## Share of Ti replaced by Cr and the volume per atom of TiFeS2 (P-3m1)

PBE calculations in GPAW 26.7.0 locate the share of Ti replaced by Cr that gives TiFeS2 (P-3m1) a volume per atom of 14.579 Å³, within 0.010 Å³. We can run calculations only at 0, 25, 50 and 100 %.

The first run, at 25 %, gives 14.534 Å³. With the value too low and only one run done, we test 100 % to find the direction. It returns 14.776 Å³.

From the last two runs, a linear estimate gives about 39 %. The closest setting is 50 %, and it gives 14.579 Å³. This lies within the tolerance around the target of 14.579 Å³, so the search stops after three runs.

The table below lists every run described above, in the order we made them.

```json
[
  {"share replaced (%)": 25, "volume per atom (Å³)": 14.534},
  {"share replaced (%)": 100, "volume per atom (Å³)": 14.776},
  {"share replaced (%)": 50, "volume per atom (Å³)": 14.579}
]
```